## PtTe2 (CdI2 type): determination of the thickness of a film with (10-10) faces that yields a target surface energy

This section describes a search for the thickness of a film with (10-10) faces that brings the surface energy of PtTe2 (CdI2 type) to 0.550 J/m², with a tolerance of 0.010 J/m². All runs use PET-OMat-S in UPET. Runs are restricted to the settings 3.5, 7, 10.5 and 14 Å.

The first run is made at 3.5 Å and gives 0.259 J/m².

Because the first run was placed at the end of the available range and its value was too low, the search is restricted to the settings on one side. The next run uses 10.5 Å, and 0.510 J/m² is obtained.

The last step went in the right direction but not far enough, so the next run is made further on, at 14 Å. It gives 0.557 J/m².

This is within the tolerance around the target of 0.550 J/m², and the search is ended after three runs.